Search over biaxial strain in the (001) plane for a target volume per atom of AgHgSI (Pmma)

The question addressed is at which biaxial strain in the (001) plane the volume per atom of AgHgSI (Pmma) reaches 31.41 Å³, within 0.02 Å³. This is answered by PET-OMat-S calculations in UPET 0.3.1. The choice of setting is confined to 0, +0.8, +1.6 and +2.4 %, as runs cannot be performed anywhere else.

A first run was made at 0 %, giving 30.93 Å³. It is known that stretching a crystal usually gives it more volume. As the current value is too low, +1.6 % is chosen for the next run, and a value of 31.25 Å³ is obtained. According to a straight line through the last two points, the target lies at about +2.40 %. A run at the nearest setting, +2.4 %, yielded 31.41 Å³. The tolerance is met, so the search is ended here.